Finding the strain along [100] under uniaxial stress that gives NiIrRu2 (Pmm2) its wanted density

The task: find the strain along [100] under uniaxial stress that gives NiIrRu2 (Pmm2) a density of 14.55 g/cm³, within 0.01 g/cm³. We use PBEsol in Quantum ESPRESSO 7.5. The available runs use 0, +0.5, +1 and +1.5 %, and nothing lies in between.

Starting at 0 %, we find 14.59 g/cm³. So far the value is too high. We know that stretching a crystal usually lowers its density. This points to +1 % as the next setting, and it yields 14.52 g/cm³. A linear estimate gives about +0.57 %. Since +0.5 % is the nearest available setting, we run it and get 14.55 g/cm³. That is close enough to the target of 14.55 g/cm³, and the search ends here.